### Which of the films with (111) faces has the surface energy we want

We search 10 films with (111) faces for a surface energy of 0.81 J/m², within 0.08 J/m², calculating one candidate at a time with PBEsol in the unnamed code. Earlier calculations already give the mean nearest-neighbour distance of each candidate, so we list them here.

```
candidate      crystal structure    film  mean nearest-neighbour distance (Å)
CoSi2(111)              fluorite  12.3 Å                               2.2810
Al2Au(111)          antifluorite  10.4 Å                               2.5663
Ru(111)                      fcc   6.5 Å                               2.6029
ThTl3(111)            Cu3Au type  11.0 Å                               3.2514
Ti3Au(111)            Cu3Au type   9.3 Å                               2.8050
Rb2OsBr6(111)              Fm-3m  11.9 Å                               2.7182
Ag(111)                      fcc   7.0 Å                               2.8534
PdRu3(111)            Cu3Au type   4.4 Å                               2.5503
V(111)                       bcc  16.2 Å                               2.4487
NbCd3(111)            Cu3Au type   7.3 Å                               2.9436
```

Among films with (111) faces, a larger mean nearest-neighbour distance mostly goes with a lower surface energy, judging by earlier results. That guides our choice here. Our first calculation, for NbCd3(111), gives a surface energy of 1.54 J/m². The result is above the target, so we go for a larger mean nearest-neighbour distance. With ThTl3(111), at 3.2514 Å, we get 0.77 J/m². Here we find it: this is the crystal we are after.